At what pressure does the lattice parameter c of Al12CuRu (Amm2) reach 6.42 Å, within 0.01 Å? Calculations with PBEsol in VASP 6.6.1 answer this question. Only the settings 0, 2.5, 5 and 10 GPa can be computed.

A first calculation at 0 GPa gives 6.60 Å. At this stage the value is too high. Because pressure usually shortens the lattice parameters, the search moves to 2.5 GPa. The result is 6.55 Å. The last two runs define a straight line. It meets the target at roughly 9.0 GPa, so the next run is at 10 GPa. The value is 6.42 Å. With this result the target is met within the tolerance. In total the search took three runs.

The complete sequence of runs is given in the table that follows. Each row corresponds to one run, in chronological order.

```
pressure (GPa)  c (Å)
0                6.60
2.5              6.55
10               6.42
```